**Finding the biaxial strain in the (0001) plane at which Ga3InN4 (P3m1) reaches a given volume per atom**

In this exercise, the biaxial strain in the (0001) plane is varied until the volume per atom of Ga3InN4 (P3m1) equals 12.54 Å³ within 0.01 Å³. The values are calculated with PBEsol using VASP 6.6.1. Only the settings -0.5, 0, +0.5 and +1 % may be used for runs. Intermediate values are not accessible.

The calculation at 0 %, our starting point, gives 12.35 Å³.

We know from physics that stretching a crystal usually gives it more volume. With the present value too low, the appropriate next setting is +1 %, and the calculation there gives 12.53 Å³.

The result is within the tolerance, so the target of 12.54 Å³ is met and no further runs are needed.